Exercise: at which biaxial strain in the (0001) plane does the volume per atom of AlNi (R-3m) reach 12.178 Å³, within 0.040 Å³? We answer this with calculations using PBEsol in VASP. Only the following settings can be computed: 0, +1.5, +3 and +4.5 %.

The first run is at +1.5 %. It gives 12.467 Å³. We have a value that is too high. It is known that stretching a crystal usually gives it more volume. This points to 0 % as the next setting. That run gives 12.198 Å³. That is within the tolerance, and no further run is needed.